The mean nearest-neighbour distance of NbWS4 (Pm) as a function of share of S replaced by Se

At which share of S replaced by Se the mean nearest-neighbour distance of NbWS4 (Pm) reaches 2.4587 Å, within 0.0070 Å, is determined below by a series of PBE+D3(BJ) calculations in VASP. The available runs are restricted to the settings 0, 25, 50, 75 and 100 %.

Starting at 0 %, the calculation returns 2.4168 Å. Because the initial run was made at the extreme setting and its value was too low, the search could continue in one direction only. At 50 % the value is 2.4597 Å.

This lies within the tolerance, and the search is complete after two runs. An interpolation between the runs gives about 48.8 % for exactly 2.4587 Å.